We wish to determine the biaxial strain in the (0001) plane that brings the volume per atom of NiCuSe2 (P3m1) to 17.84 Å³, to within 0.04 Å³. The calculations are made in VASP with PBEsol. The calculations can be carried out only at the following settings: -2, -1, 0, +1 and +2 %.

We begin at 0 % and obtain 17.97 Å³. The current value is too high. From physics we expect the following: stretching a crystal usually gives it more volume. Following this, we continue with -1 % and obtain 17.77 Å³. At this stage we have tried the neighbouring settings -1 % and 0 %. The target of 17.84 Å³ lies between their results, but neither falls within the tolerance, so the search stops here. The nearest result belongs to -1 % and equals 17.77 Å³. A linear estimate places the target at roughly -0.6 %.